Here we look for a crystal among 11 crystals that contain strontium with a Young's modulus of 37.3 GPa, within 2.0 GPa, calculating the Young's modulus with PET-OMat-S in UPET 0.3.1 candidate by candidate. Earlier calculations already give the mean nearest-neighbour distance for every candidate, as listed here.

```
candidate,mean nearest-neighbour distance (Å)
Sr3VMnO8 (R3m),1.899
Sr2CdP2 (Ibam),2.847
Sr3Te2Se (P-6m2),3.287
SrCaAsI (Pmm2),2.963
Sr4Sn2BiSbP4 (I4mm),2.690
BaSrRu2O6 (Fm-3m),2.172
Sr3As2 (R-3c),3.094
SrNi2O6 (P-31m),1.931
SrSnS2 (P2_1/c),2.754
Sr3Nb2S7 (C2/m),2.598
Sr2CdMoS6 (I4/m),2.558
```

For crystals that contain strontium, earlier results point to a simple pattern: the mean nearest-neighbour distance and the Young's modulus tend to move in opposite directions. A larger mean nearest-neighbour distance mostly means a lower Young's modulus, and the choice follows from that.

Starting with Sr4Sn2BiSbP4, the calculation gives 52.4 GPa.

Since the result is above the target, a crystal with a larger mean nearest-neighbour distance comes next. Sr2CdP2, at 2.847 Å, gives 55.8 GPa.

With Sr2CdP2, the result went the wrong way. The mean nearest-neighbour distance alone does not decide the outcome, and the search carries on. Since the result is above the target, a crystal with a larger mean nearest-neighbour distance comes next. Sr3As2, at 3.094 Å, gives 37.1 GPa.

This crystal is within the tolerance, and the search is complete.